**Selection from crystals that contain platinum on the basis of mean nearest-neighbour distance**

This memo sets out a search among 11 crystals that contain platinum for a mean nearest-neighbour distance of 2.41 Å within 0.02 Å, calculating one candidate at a time with vdW-DF-cx in SIESTA.

Each candidate's mean atomic mass is known in advance, as shown here.

```
candidate,mean atomic mass (u)
PtGe2Te3 (Immm),120.5
NbPt2S6 (C2/m),75.0
K2PtF6 (P-3m1),43.0
PtTe (R-3m),161.3
NiPtMo2 (Pmmm),111.4
InPt5Pb (P4/mmm),185.3
TiPtSe4 (P2/m),93.1
Ni3Pt (Cu3Au type),92.8
Li2InPt (F-43m),80.9
NiPtSi (half-Heusler),94.0
Ta5NbPtIr (Pmm2),173.1
```

In crystals that contain platinum, earlier calculations show the mean nearest-neighbour distance tending to be larger when the mean atomic mass is higher. Candidates are chosen with this in mind.

1. The first calculation, for PtTe, yields 2.65 Å.
2. Since the value is too high, the search moves to a lower mean atomic mass and takes NiPtMo2 (111.4 u), which yields 2.57 Å.
3. Being too high, this points towards a lower mean atomic mass. The candidate NbPt2S6, with a mean atomic mass of 75.0 u, gives 2.42 Å.

The result lies within tolerance of the target of 2.41 Å, so the search closes with this crystal.